Screening of crystals of three elements for a specified minimum direct gap

To determine which of 13 crystals of three elements has a minimum direct gap of 3.3 eV (tolerance 0.2 eV), successive LDA calculations were performed in Quantum ESPRESSO, one candidate at a time. The geometries were taken from earlier relaxations performed with PBEsol. The following table gives the known mean atomic mass of each candidate.

```
candidate,mean atomic mass (u)
ZnBe3Te4 (R3m),75.4
ScGaN2 (R-3m),35.7
Si2N2O (Cmc2_1),20.0
InCuO2 (P6_3/mmc),52.6
Si2SnO6 (C2),30.1
Rb2CaH4 (I4/mmm),30.7
Ca2SiO4 (I4/mmm),24.6
BiFeO3 (R3c),62.6
SnPbO3 (P4mm),74.8
K4BeSb2 (R-3m),58.4
Ag3SbS3 (R3c),77.4
GaInO3 (R32),46.5
LaYO3 (P3m1),55.2
```

Among crystals of three elements, earlier results show that a higher mean atomic mass generally goes with a smaller minimum direct gap. This trend guided the choice of candidates.

1. The first candidate, ZnBe3Te4, gave a minimum direct gap of 2.4 eV.
2. Since the value was too low, BiFeO3 was calculated next, its mean atomic mass of 62.6 u being lower. The result was 0.8 eV.
3. Against expectation, BiFeO3 took the value further from the target. The mean atomic mass therefore does not determine the outcome on its own, and the search proceeded. With the result below the target, the search moved to Rb2CaH4, whose mean atomic mass is lower at 30.7 u, and obtained 2.9 eV.
4. Linear estimation from the two most recent results points to a mean atomic mass of about 24.6 u. Among the remaining crystals, Ca2SiO4, with 24.6 u, is closest and gave 5.0 eV.
5. Joining the last two results by a straight line gives a mean atomic mass of approximately 29.5 u for the target. The candidate nearest to this, Si2SnO6 (30.1 u), returned 3.4 eV.

As the value lies within the tolerance, this is the crystal sought, found after five runs.